**Which of the crystals that contain cadmium reaches the wanted maximum zone-centre phonon frequency without LO shift?**

Among 11 crystals that contain cadmium, we look for a maximum zone-centre phonon frequency without LO shift of 307 cm⁻¹, within 20 cm⁻¹. One candidate at a time, AM05 calculations in SIESTA give the maximum zone-centre phonon frequency without LO shift. Earlier calculations give the mean nearest-neighbour distance for every candidate, as the following table shows.

| candidate | structure | mean nearest-neighbour distance (Å) |
|---|---|---|
| CdSiAs2 | I-42d | 2.4485 |
| Cd2NF | R-3m | 2.3798 |
| InCd2AuSe4 | I-42m | 2.6241 |
| ZnCdO2 | P3m1 | 2.0221 |
| CdZnS2 | P-4m2 | 2.4057 |
| BaCd2S3 | Cmmm | 2.6354 |
| GaCd3N | Pm-3m | 2.4713 |
| Cd2NiAuPb2 | F222 | 2.8291 |
| ZnCdSe2 | P-4m2 | 2.5244 |
| Ga2CdO4 | I-4 | 1.9114 |
| CdSO4 | Pmn2_1 | 1.6299 |

Earlier results for crystals that contain cadmium show that those with a larger mean nearest-neighbour distance mostly have a lower maximum zone-centre phonon frequency without LO shift. We use this to guide the choice.

The first candidate is CdSO4, and its maximum zone-centre phonon frequency without LO shift comes out as 1093 cm⁻¹.

The result is too high. Next comes BaCd2S3, whose mean nearest-neighbour distance is larger at 2.6354 Å, and it yields 291 cm⁻¹.

This crystal matches the target of 307 cm⁻¹, and the search ends.